This section locates, by PBE+D3(BJ) calculations in VASP 6.6.1, the biaxial strain in the (100) plane for which the maximum zone-centre phonon frequency without LO shift of HfPtS4 (P2/m) equals 347.2 cm⁻¹ within 0.7 cm⁻¹. Calculations are available only at -3.6, -2.4, -1.2 and 0 %.

Starting at -3.6 %, we obtain 360.1 cm⁻¹.
At the extreme setting the first result was too high, which leaves settings on one side only. The next run, at -2.4 %, gave 355.8 cm⁻¹.
The linear estimate from the last two runs places the target near 0.0 %. We run at 0 %, the closest available setting, and obtain 347.1 cm⁻¹.
With this, the search for 347.2 cm⁻¹ is complete after three runs.